Picking one of the crystals that contain nickel by its band gap on the k-point mesh

We look for a band gap on the k-point mesh of 1.58 eV, within 0.20 eV, among 9 crystals that contain nickel. Each candidate is calculated in turn with PBE+U in VASP. Gaps under 0.1 eV are given as zero.

The table below collects the formation energy for every candidate, as found in earlier calculations.

```
candidate     structure  formation energy (eV/atom)
CdNiAgF6          P-31c                      -2.038
LiNiAg2O3            P1                      -0.823
Sr2NiBiO5          Ima2                      -2.138
Ca2NiF6            Cmce                      -3.565
Li5Ni5Sn2O12         C2                      -1.770
GaNiAg2F7          Imma                      -2.173
Li4Ni3BiO8         R-3m                      -1.631
GaNi2SbO6            R3                      -1.737
Sr4Mg3NiF16          Cm                      -3.841
```

For crystals that contain nickel, earlier results suggest that formation energy and band gap on the k-point mesh move in opposite directions: a higher formation energy usually means a smaller band gap on the k-point mesh. This is how the candidates are chosen.

The first candidate is Li5Ni5Sn2O12, with a band gap on the k-point mesh of 0.16 eV.

Since the value lies below the target, we take GaNiAg2F7, whose formation energy is lower at -2.173 eV/atom. Its result is 1.58 eV.

This crystal is the one that was looked for, so the search stops here.